At which biaxial strain in the (0001) plane the minimum direct gap of Si3Ge (P3m1) comes to 1.85 eV, within 0.03 eV, is settled here by calculations with PBE0 in VASP. The crystal structures had been relaxed beforehand with PBEsol. Only the settings -2.4, -1.2, 0 and +1.2 % were available for the runs.

Starting at 0 %, the calculation gives 2.06 eV. One run does not reveal in which direction a lower value lies, so a second run is made at −2.4 %. The result is 2.44 eV. Drawing a straight line through the last two results puts the target at about +1.3 %, so the next run is at +1.2 %, the nearest setting available. It gives 1.83 eV. The tolerance is satisfied at this point, which concludes the search.